Goal: find the pressure that brings the lattice parameter a of Ag (fcc) to 4.086 Å within 0.003 Å, using r2SCAN calculations in the unnamed code. Only the following settings can be run: 0, 1.5, 3 and 4.5 GPa.

The first run, at 0 GPa, gives 4.103 Å.
The value so far is too high. Since pressure usually shortens the lattice parameters, I moved to 1.5 GPa, which gave 4.084 Å.
That meets the target within tolerance. I ended the search after two runs.
An interpolation between the runs puts the exact value of 4.086 Å at about 1.34 GPa.